This memo reports a search for the share of In replaced by Ga at which In4AsP3 (Amm2) has a lattice parameter a of 4.06 Å, to within 0.02 Å. All runs use PBE in VASP. Runs are available only at 0, 25, 50, 75 and 100 %.

Run 1 was made at 50 % and gave 4.09 Å. That is too high, and one run does not show which way to go. A second run at 75 % gives 4.01 Å. For the neighbouring settings 50 % and 75 %, the results sit on either side of 4.06 Å, but neither lies within tolerance. The search closes here without a match. Nearest is 50 % at 4.09 Å, and linear interpolation suggests about 59 %.